We want to know the biaxial strain in the (0001) plane for which the volume per atom of HfSn4Se10 (P-3m1) comes to 26.538 Å³ within 0.050 Å³. Calculations with r2SCAN+D3(BJ), carried out in VASP, will tell us. The calculations in this exercise can only be run at the following settings: -1.5, -0.75, 0, +0.75 and +1.5 %.

A first run at +0.75 % gives a value of 26.316 Å³.

Our current result is too low, and we know that stretching a crystal usually gives it more volume. This tells us which side of the range to search, and the next run, with +1.5 %, gives 26.543 Å³.

Since the value now falls within the tolerance, no further runs are needed, and the search finishes after two runs.